**Searching among crystals that contain oxygen for a given volume per atom**

The goal is a volume per atom of 10.1 Å³, to within 0.3 Å³, among 10 crystals that contain oxygen. Candidates are calculated one after another with PBE in the unnamed plane-wave code. For all candidates, the mean atomic mass is known in advance:

| candidate | mean atomic mass (u) |
|---|---|
| LaYV2O6 (P4/mmm) | 42.57 |
| Li3AlGa2O6 (C2/m) | 23.60 |
| ScBi3Se2O4 (Amm2) | 89.38 |
| MoTe3O12 (P4/m) | 41.92 |
| TaPO5 (P4/nmm) | 41.70 |
| TiSnO4 (P2_1) | 38.43 |
| Cr2GeO4 (spinel) | 34.37 |
| Nb2O5 (Cmmm) | 37.97 |
| Hf5C5O2 (C2/m) | 82.04 |
| Sr2RuGeO6 (I4/m) | 44.49 |

Guide for the choice: in earlier results for crystals that contain oxygen, the volume per atom was mostly larger where the mean atomic mass was higher. The first candidate is Nb2O5, with a volume per atom of 14.1 Å³. Too high, so next comes a crystal with a lower mean atomic mass: Li3AlGa2O6, at 23.60 u. It gives 8.9 Å³. A straight line through the last two results puts the target at a mean atomic mass of about 26.92 u. Nearest among the rest is Cr2GeO4 (34.37 u), which gives 11.7 Å³. After three runs, the search ends without a match. The results so far and the search rule place the wanted mean atomic mass between 23.60 u and 34.37 u, but none of the untried candidates falls in that range. The closest result was that of Li3AlGa2O6, at 8.9 Å³.